At which strain along [1-100] under uniaxial stress does the volume per atom of LaScAlBiO6 (R3) reach 13.479 Å³, within 0.010 Å³? Calculations with PBE in SIESTA answer this. Calculations can be done for -3.6, -2.4, -1.2 and 0 % and for no other setting.

We start at 0 %. The result is 13.551 Å³.

The current value is too high. The next setting follows from physics, because stretching a crystal usually gives it more volume. We choose -1.2 %. It yields 13.485 Å³.

The result lies within the tolerance. No further runs are needed.